## Selection from films with (010) faces that contain phosphorus by electron affinity

This search looked among 11 films with (010) faces that contain phosphorus for one with an electron affinity of 3.829 eV, within 0.050 eV, calculating one candidate after another with HSE06 in VASP. These calculations used structures relaxed previously with PBEsol.

Earlier calculations had already given the band gap of every candidate. These values are listed below.

```
candidate        crystal structure    film  band gap (eV)
In3SbAsP(010)                 Imm2  10.9 Å            1.2
Al2In2PN3(010)                  Cm   3.5 Å            3.0
In3As2P(010)                  Imm2  19.2 Å            1.3
Ga3SbAsP(010)                 Imm2   8.1 Å            1.3
Si2P2S(010)                 Cmc2_1  12.5 Å            1.9
Al5InP6(010)                    Cm   5.9 Å            1.2
Ga2InSb2P(010)                Imm2   4.3 Å            0.9
Al4SbAs2P(010)                  Cm   4.1 Å            2.5
Al3GaSb3P(010)                  Cm  10.6 Å            1.1
In3SbP2(010)                  Imm2  12.9 Å            1.1
AlGa2In2P5(010)               Imm2   6.0 Å            0.8
```

The choice was guided by earlier results for films with (010) faces that contain phosphorus, in which a larger band gap mostly went with a smaller electron affinity.

The first candidate was Ga3SbAsP(010), with an electron affinity of 3.746 eV. Since the value fell short of the target, In3SbAsP(010), with its smaller band gap of 1.2 eV, was taken next, giving 3.845 eV. Its result matched 3.829 eV within the tolerance, which made it the crystal looked for.